# Finding the biaxial strain in the (001) plane at which ZnTe (zinc blende) has the desired volume per atom

The task is to find the biaxial strain in the (001) plane that gives ZnTe (zinc blende) a volume per atom of 28.38 Å³ within 0.03 Å³. Each run is an r2SCAN calculation in VASP 6.6.1. We can run the calculations at -0.8, 0, +0.8 and +1.6 % and at no other setting.

Starting at 0 %, the result is 28.59 Å³. So far the value is too high. The next setting follows from the fact that stretching a crystal usually gives it more volume, which points to −0.8 %. Its result is 28.38 Å³. The value is acceptably close to 28.38 Å³, so no further runs are needed.